To find the pressure that brings the maximum zone-centre phonon frequency without LO shift of CsRbPtCl6 (F-43m) to 344.14 cm⁻¹ (tolerance 2.00 cm⁻¹), we ran a series of PBEsol calculations in VASP 6.6.1. Only the settings 0, 2, 4 and 8 GPa are accessible in the present set of runs.

Starting from 0 GPa, we obtain 335.66 cm⁻¹. 4 GPa was tried next, because the first run, made at the end of the range of settings, gave a value that was too low and left candidates on one side only. It gave 354.21 cm⁻¹. At 2 GPa, the setting closest to the linear estimate of 1.8 GPa, the result is 344.42 cm⁻¹. This lies within the tolerance, and the search for 344.14 cm⁻¹ ended after three runs.